Screening crystals that contain zirconium for a target Young's modulus

The candidates are 13 crystals that contain zirconium. The goal is a Young's modulus of 151.8 GPa, within 10.0 GPa. Each candidate is calculated separately with PET-MAD-S 1.6 in UPET. The following table lists the formation energy of each candidate. These values come from earlier calculations.

| candidate | structure | formation energy (eV/atom) |
|---|---|---|
| Zr3HfIn6Au6 | I-42m | -0.3643 |
| Zr3HfMo2N6 | P-3m1 | -1.1833 |
| Zr2HfTiSi4 | Pm | -0.8943 |
| Zr4Hf3C2N5 | I4mm | -1.7270 |
| Zr5TiN6 | C2/m | -1.9499 |
| Zr4Hf3N7 | Immm | -1.9573 |
| Zr10AlGaPb6 | P-31m | -0.4958 |
| Zr2Ta3NbSn2 | Pm | -0.1835 |
| ZrTi3Si4 | Cc | -0.8247 |
| Zr3CN2 | I4/mmm | -1.7179 |
| ZrHf3In6Au6 | I-42m | -0.3184 |
| Zr2TiSi2 | P4/mbm | -0.9232 |
| Zr3Ti3C2N4 | Cm | -1.6665 |

Earlier results for crystals that contain zirconium show that those with a higher formation energy mostly have a lower Young's modulus. This guides the choice of candidates.

The search starts with Zr3CN2. The result is 364.1 GPa.

The value exceeds the target. A crystal with a higher formation energy is chosen next: Zr10AlGaPb6, at -0.4958 eV/atom. It gives 145.2 GPa.

Its result matches the target of 151.8 GPa within the tolerance. This crystal is the one sought.